Search over strain along [100] under uniaxial stress for a target mean nearest-neighbour distance in InAlSb2 (P-4m2)

This section describes a search for the strain along [100] under uniaxial stress that brings the mean nearest-neighbour distance of InAlSb2 (P-4m2) to 2.7245 Å, within a tolerance of 0.0004 Å. All runs used PBE+D3(BJ) in CP2K 2026.2. Only the settings -1, -0.5, 0, +0.5 and +1 % are accessible in these calculations.

The first run, at -0.5 %, gives 2.7200 Å. At this point the value is too low. It is known that stretching a crystal usually moves its atoms apart. Following this, we chose 0 %, which gives 2.7230 Å.

The last step helped but was not large enough. A run further on, at +1 %, gives 2.7259 Å. The linear estimate based on the last two runs is about +0.52 %. At +0.5 %, the nearest setting available, the result is 2.7245 Å. The result falls within the tolerance, which completes the search after four runs.

The table below lists all runs described above, in the order in which they were carried out.

```
strain (%)  mean nearest-neighbour distance (Å)
-0.5                                     2.7200
0                                        2.7230
1                                        2.7259
0.5                                      2.7245
```